Our question concerns Ti2VWS8 (Cmm2): what biaxial strain in the (001) plane brings its density to 4.284 g/cm³, give or take 0.010 g/cm³? To find out, we run r2SCAN calculations in VASP 6.6.1. The set of possible settings is fixed: runs can be made at 0, +1.2, +2.4 and +3.6 %, but not at any other value.

The first calculation, at 0 %, yields 4.322 g/cm³.

Since the value is too high and stretching a crystal usually lowers its density, there is no need to test settings on the other side. The next run, at +1.2 %, produces 4.257 g/cm³. Although the target of 4.284 g/cm³ lies between the results for 0 % and +1.2 %, which are neighbours among the available settings, neither result is close enough to count. The best we can report is +1.2 %, giving 4.257 g/cm³. Interpolating linearly between the two results suggests that the target would be reached at about +0.7 %.